The candidates are 10 crystals that contain germanium, and the target is a density of 9.090 g/cm³, within 0.200 g/cm³. Calculations with PBE in VASP treat them one at a time.

For all candidates, the mean atomic mass is available beforehand:

| candidate | structure | mean atomic mass (u) |
|---|---|---|
| Si4GeSnPbC5 | Pm | 48 |
| Si4Ge3Pb3 | Imm2 | 95 |
| Si2GeN4 | I-42d | 26 |
| La2SiGeO7 | Cm | 45 |
| Zr3TaSi2Ge2 | Fmmm | 82 |
| Si4GeSn3 | Pm-3m | 68 |
| SiGe4Sn5 | R3m | 91 |
| Si3Ge5SnPb | Cm | 77 |
| Pd3Pt3Si2Ge | P-62m | 115 |
| HfGeSn2O8 | Cm | 51 |

Within crystals that contain germanium, those with a higher mean atomic mass have mostly shown a higher density in earlier results, and the selection follows this rule.

The first candidate is Si3Ge5SnPb, with a density of 5.069 g/cm³.

This is too low, so a crystal with a higher mean atomic mass is next: Pd3Pt3Si2Ge, with 115 u. It gives 12.601 g/cm³.

Joining the last two points by a straight line gives about 97 u as the mean atomic mass for the target. Among those left, Si4Ge3Pb3 at 95 u is nearest, with a result of 5.771 g/cm³.

At this point the search is closed without a result. Its guiding rule and the values obtained so far require mean atomic mass between 95 u and 115 u. The untried candidates all lie outside this window. The nearest computed value was Si4Ge3Pb3's, at 5.771 g/cm³.